Among 8 crystals that contain hafnium, we seek one with a formation energy of -3.32 eV/atom to within 0.10 eV/atom, calculating the formation energy with PBEsol in ABINIT for one candidate at a time. The table below lists the previously known mean atomic mass of each candidate.

| candidate | structure | mean atomic mass (u) |
|---|---|---|
| Hf2TiVSi8 | Cm | 57 |
| Hf3Si5Ge4C4 | Pm | 63 |
| ZrHfO4 | P2_1/c | 56 |
| HfTiPb2O6 | Imm2 | 74 |
| Zr3HfO8 | P-42m | 48 |
| HfWN2 | P-6m2 | 98 |
| Hf2TiC3 | P-3m1 | 73 |
| HfW2 | cubic Laves | 182 |

Previous results for crystals that contain hafnium reveal a positive correlation: those with a higher mean atomic mass mostly exhibit a higher formation energy. This informs the order of evaluation. For the first candidate, Hf3Si5Ge4C4, the calculated formation energy is -0.03 eV/atom. With the value too high, a lower mean atomic mass is sought, and Zr3HfO8 (48 u) is selected. It returns -3.53 eV/atom. A straight line through the last two results places the target at a mean atomic mass of about 49 u. Of the remaining candidates, ZrHfO4 (56 u) comes closest and gives -3.51 eV/atom. Since the result lies below the target, the next candidate should have a higher mean atomic mass. The choice is Hf2TiVSi8 (57 u), giving -0.56 eV/atom. The search concludes without identifying a suitable crystal. The data gathered so far, together with the search criterion, place the required mean atomic mass in the range 56 u to 57 u, yet no candidate still awaiting calculation lies in this range. The nearest value, -3.51 eV/atom, belongs to ZrHfO4.